### Setting the elastic constant C11 of ZnO (wurtzite) by means of pressure

This section looks for the pressure that gives ZnO (wurtzite) an elastic constant C11 of 233.4 GPa, within 2.0 GPa. All runs use PBEsol in Quantum ESPRESSO 7.5. Calculations are available only at 0, 4, 8 and 12 GPa.

The first run is at 0 GPa. It gives 203.1 GPa.
A value that is too low came from the first run. That run used a setting at the end of the range. The remaining candidates all lie on one side. 4 GPa comes next. The result is 215.5 GPa.
The last two runs define a straight line. It meets the target at about 9.8 GPa. The next run is at 8 GPa, the nearest available setting, and gives 227.0 GPa.
The straight line through the last two points gives 10.2 GPa. The nearest possible setting is 12 GPa. There the value is 237.9 GPa.
The search ends without a match. The results for the adjacent settings 8 GPa and 12 GPa bracket the target of 233.4 GPa. Both miss the tolerance. The nearer result is 237.9 GPa, from 12 GPa. A straight line between them crosses the target at about 10.3 GPa.

The runs described above are listed below in the order in which they were made.

```
pressure (GPa)  C11 (GPa)
0                   203.1
4                   215.5
8                   227.0
12                  237.9
```